Screening crystals of space group Cm that contain nitrogen by band gap

We calculate the band gap of 13 crystals of space group Cm that contain nitrogen one after another, with LDA in Quantum ESPRESSO, until one lands within 0.08 eV of 0.99 eV. Structure relaxation precedes these calculations and uses r2SCAN.

The table gives the known mean atomic mass of each candidate.

```
candidate     mean atomic mass (u)
ScAl2Ga2InN6                  36.4
CaMgMo2N6                     34.0
Zr2HfMoC2N2                   63.6
Sc3AlGaN5                     30.2
Hf5SN5O                       84.2
MgSiGeSnN4                    37.5
AlBN2                         16.5
Zr2HfMoN4                     64.1
Zr3NbMo2N6                    53.5
ScAl2B5N8                     16.6
AlIn3B2N6                     39.8
Ta2Nb2CN3                     75.2
YSc3AlN5                      32.1
```

Earlier results on crystals of space group Cm that contain nitrogen guide the selection. Where the mean atomic mass is higher, the band gap is mostly smaller.

The candidate ScAl2Ga2InN6 goes first and gives 2.04 eV. The value is too high. Next comes Zr2HfMoC2N2, with a higher mean atomic mass of 63.6 u, and it gives 0.00 eV. A straight line through the last two results puts the target at a mean atomic mass of about 50.4 u. Of the remaining candidates, Zr3NbMo2N6 comes closest (53.5 u) and gives 0.00 eV. The result falls short of the target. We move to a lower mean atomic mass and pick MgSiGeSnN4 (37.5 u), which gives 0.94 eV. This is the crystal sought. The search takes four runs in all.